We seek the pressure for which the mean nearest-neighbour distance of PbTiO3 (P4mm) equals 2.0217 Å within 0.0010 Å. The calculations are done with PBEsol using VASP. Only the settings 0, 4, 8 and 16 GPa were available for the runs.

We begin at 0 GPa. The result is 1.9989 Å.

Since the first setting lies at one end of the range, a result that is too low leaves only one side open. The search moves to 4 GPa. This run gives 2.0127 Å.

A linear estimate from the last two points puts the target near 6.6 GPa. We run at 8 GPa, the closest setting available. The result is 2.0178 Å.

The last change helped but was not enough. The next setting is 16 GPa, which gives 2.0221 Å.

The result falls within the tolerance. In total, the search took four runs.

The exact target of 2.0217 Å would lie at roughly 15.26 GPa, by interpolation between the runs.